Using VASP 6.6.1 with r2SCAN, we search for the share of Sn replaced by Si giving SnC (zinc blende) a density of 6.189 g/cm³, within 0.200 g/cm³. The available settings are 0, 25, 50, 75 and 100 %, and runs are limited to these.

At 50 %, the first result is 5.478 g/cm³.

This lies below the target. A second run at 0 % sets the direction and gives 6.737 g/cm³.

The linear estimate from the last two runs is about 22 %. At 25 %, the nearest setting available, the result is 6.214 g/cm³.

After three runs, 25 % gives 6.214 g/cm³, which meets the target of 6.189 g/cm³.

The runs described above are listed below in the order they were made.

```
share replaced (%)	density (g/cm³)
50	5.478
0	6.737
25	6.214
```